## Searching over biaxial strain in the (001) plane for a target density in Si3C (P-4m2)

Here we search for one setting. What biaxial strain in the (001) plane brings the density of Si3C (P-4m2) to 2.62 g/cm³? We accept any result within 0.01 g/cm³. The runs use VASP with PBEsol. Runs are possible at 0, +1.2, +2.4 and +3.6 %, and at no other setting.

Run one, at 0 %, gives 2.74 g/cm³. So far the value is too high. Since stretching a crystal usually lowers its density, the search moves to +1.2 %. That run gives 2.70 g/cm³. Fit a straight line to the last two points. The target falls at roughly +3.6 %. So we run at +3.6 %, the nearest setting. We get 2.62 g/cm³. That is within the tolerance, so the search ends.